# A worked search: refractive index across crystals that contain hydrogen

The task is to find which of 10 crystals that contain hydrogen has a refractive index of 1.960, within 0.010. We shall calculate the refractive index with PBE in VASP 6.6.1, taking one candidate after another.

Before we begin, it helps to look at the band gap of each candidate, known from earlier calculations.

| candidate | structure | band gap (eV) |
|---|---|---|
| MgH4Cl2O2 | C2/m | 5.326 |
| Cs2SnH6O6 | R-3 | 3.507 |
| CaHCl | P4/nmm | 3.909 |
| SrH2 | Pnma | 3.129 |
| YGaH2O4 | Pm | 3.140 |
| SrHBr | P4/nmm | 3.825 |
| LiAgH2 | Pmn2_1 | 1.753 |
| SrHCl | P4/nmm | 4.027 |
| RbKH2 | P4/mmm | 2.853 |
| AlHO2 | Pmn2_1 | 5.687 |

A helpful pattern from earlier results on crystals that contain hydrogen is that a larger band gap usually comes with a lower refractive index. We follow it when choosing.

Our first calculation is for SrH2, and it gives 2.022.

That is too high, so we pick a crystal with a larger band gap: Cs2SnH6O6, whose band gap is 3.507 eV. It gives 1.657.

Fitting a straight line to the last two results, we expect the target near a band gap of 3.193 eV. We try YGaH2O4, the nearest remaining candidate at 3.140 eV, and get 1.966.

That is close enough to the target of 1.960, so the search ends with this crystal.